We searched 14 crystals that contain arsenic for a crystal whose minimum direct gap equals 0.40 eV to within 0.10 eV, calculating one candidate at a time with LDA in CP2K. Structural relaxation had been carried out beforehand with PBEsol, and those structures were used without change.

The table below lists the mean atomic mass, known in advance for each candidate.

| candidate | structure | mean atomic mass (u) |
|---|---|---|
| Al2Ga2B3As7 | I-4m2 | 53.59 |
| Ga3AlAs4 | R3m | 66.98 |
| Al2InAs3 | C222 | 65.59 |
| Ga3InAsP3 | Cm | 61.48 |
| Ga2AsP | F-43m | 61.34 |
| Al4In3As4P3 | R3m | 60.36 |
| Ga5As4P | R3m | 67.93 |
| GaBAs2 | R3m | 57.59 |
| Al4AsP3 | R3m | 34.47 |
| AlIn2As3 | Imm2 | 80.23 |
| Al2InAsP2 | P3m1 | 50.94 |
| Al3BAs4 | Amm2 | 48.93 |
| AlAsO4 | P3_121 | 27.65 |
| Cs3As5O9 | P31m | 53.96 |

For crystals that contain arsenic, previous results indicated that a higher mean atomic mass was mostly accompanied by a smaller minimum direct gap. This trend was used to choose the next candidate. The search began with AlIn2As3, which gave 0.20 eV. The value was below the target. A crystal with a lower mean atomic mass, Ga5As4P at 67.93 u, was calculated next and yielded 0.45 eV. This matched the target of 0.40 eV within the tolerance, so this crystal was the one being looked for.